### Finding the pressure that gives GaAs (zinc blende) a chosen minimum direct gap

The question is which pressure brings the minimum direct gap of GaAs (zinc blende) to 1.13 eV, within 0.03 eV. Runs with G0W0@LDA in ABINIT are used to find it. The crystal structures had been relaxed with PBEsol before these calculations. Only the settings 0, 1.5, 3 and 6 GPa are accessible in the calculations.

A first calculation is made at 6 GPa. It yields 1.64 eV. The first run was made at an extreme setting. Its result was too high. This left only the settings on one side as candidates. The next choice was 3 GPa, which gave 1.32 eV. Drawing a straight line through the last two points places the target near 1.2 GPa. At 1.5 GPa, the nearest setting, the result is 1.15 eV. The result meets the target of 1.13 eV within the tolerance. No further run is needed, and the search ends after three runs.